# Target minimum direct gap of HfSnO4 (Cmmm): determination of the biaxial strain in the (010) plane

The biaxial strain in the (010) plane is sought at which HfSnO4 (Cmmm) has a minimum direct gap of 4.49 eV within 0.03 eV. Each run is a GLLB-SC calculation in GPAW. Before these calculations, each structure was relaxed with PBEsol. Calculations are available only at -0.8, 0, +0.8 and +1.6 %.

At 0 %, the first result is 4.89 eV.

Too high. One run gives no direction, so a second is made at +1.6 %: 4.50 eV. This meets the target within the tolerance, and no further runs are needed.